### Determination of the strain along [001] under uniaxial stress that yields a target minimum direct gap in PbTiO3 (I4/m)

For PbTiO3 (I4/m), the strain along [001] under uniaxial stress is sought at which the minimum direct gap comes to 2.56 eV, with a tolerance of 0.01 eV. The runs are PBE calculations performed in the unnamed plane-wave code. The set of settings at which runs are possible is limited to -2, -1, 0, +1 and +2 %.

A first calculation at +1 % gives 2.37 eV. This is too low, and a single run does not show in which direction to move. A second run is therefore made at +2 %, giving 2.32 eV. Linear estimation from the last two results places the target near -2.8 %. The closest setting available is -2 %, where the value is 2.55 eV. The result is within the tolerance, so the search is complete after three runs.